# Screening films with (110) faces for a chosen ionisation energy

Our task is to find, among 11 films with (110) faces, a crystal with an ionisation energy of 3.009 eV, within 0.070 eV. Each candidate is calculated in turn with LAK, using VASP. The crystal structures used here had been relaxed beforehand with r2SCAN. The table below gives the band gap of every candidate, taken from earlier calculations.

```
candidate	crystal structure	film	band gap (eV)
GaP(110)	zinc blende	7.7 Å	1.781
BSi2As(110)	I-42d	3.6 Å	0.446
SnSeS(110)	Imma	8.0 Å	1.197
AlN(110)	zinc blende	12.4 Å	3.252
TiCoBi(110)	half-Heusler	8.4 Å	0.408
ZnTe(110)	zinc blende	12.8 Å	2.271
InAs(110)	zinc blende	12.9 Å	1.107
NbN(110)	I4_1md	6.1 Å	0.349
GaAs(110)	zinc blende	10.1 Å	1.283
SrCaTe2(110)	P4/mmm	16.2 Å	2.301
LiCl(110)	rock salt	14.3 Å	5.829
```

Earlier results for films with (110) faces show that those with a larger band gap mostly have a higher ionisation energy, and this guides our choice among the candidates.

Beginning with ZnTe(110), we find an ionisation energy of 5.368 eV. This is too high, so a crystal with a smaller band gap is chosen next: NbN(110), with a band gap of 0.349 eV. It gives 3.005 eV. That falls within the tolerance, so the search ends here with this crystal after two runs.